Target lattice parameter b for PtSi4 (Ccce): search over the pressure

This page records a search for the pressure that gives PtSi4 (Ccce) a lattice parameter b of 9.71 Å, within 0.01 Å. All runs were made with LDA in VASP. No settings other than 0, 2.5, 5 and 7.5 GPa are accessible for the runs.

A first run at 0 GPa gives 9.79 Å. Because pressure usually shortens the lattice parameters, a value that is too high indicates on which side the next setting should lie. The setting 2.5 GPa was taken and yielded 9.75 Å. About 5.0 GPa is obtained as a linear estimate from the last two runs. 5 GPa is the nearest setting available, and 9.71 Å is found there. The target of 9.71 Å is reached within the tolerance. No further settings were tried.